Let me now determine at which pressure the mean nearest-neighbour distance of ZnSe (zinc blende) equals 2.463 Å to within 0.001 Å. I calculate it with PBE, running Quantum ESPRESSO. For this question I work with the settings 0, 0.5, 1 and 1.5 GPa only, because those are the ones at which a run can be done.

At 0 GPa I obtain 2.483 Å. Since the value is too high and pressure usually brings the atoms closer together, I shift to 0.5 GPa. The result there is 2.476 Å.

A straight line through the last two runs reaches the target at about 1.43 GPa. The nearest setting available is 1.5 GPa, which gives 2.463 Å. The result lies within the tolerance of the target, so I am done after three runs.